For CdTe (zinc blende), the aim is a mean nearest-neighbour distance of 2.8393 Å, within 0.0005 Å. The question is what strain along [111] under uniaxial stress gets there, and r2SCAN+SOC calculations in the unnamed plane-wave code answer it. The search is confined to -1, -0.5, 0, +0.5 and +1 %, as these are the only settings at which runs can be made.

A first calculation is made at -0.5 %. It returns 2.8353 Å. The result so far is too low, and physics points the way: stretching a crystal usually moves its atoms apart. Moving accordingly to +0.5 % gives 2.8408 Å.

By a linear estimate from the last two runs, the target lies near +0.23 %. The run at 0 %, the nearest setting available, gives 2.8396 Å. This lands close enough to the target of 2.8393 Å, and the search stops there.